**Adjusting the share of S replaced by Se until ZrS2 (CdI2 type) has the wanted band gap**

The task is to find the share of S replaced by Se at which ZrS2 (CdI2 type) has a band gap of 0.510 eV, within 0.030 eV. I use rVV10 calculations in VASP 6.6.1 for it. I can run the calculations at 0, 16.7, 50, 83.3 and 100 % and at no other settings.

The first run, at 0 %, gives 0.807 eV.

The first run was made at an extreme of the available settings, and the value obtained was too high. Only the settings on one side therefore remain, and 50 % is taken next. It gives 0.491 eV.

It falls within the tolerance, which ends the search after two runs.

Interpolating between the runs, exactly 0.510 eV would come at about 47.0 %.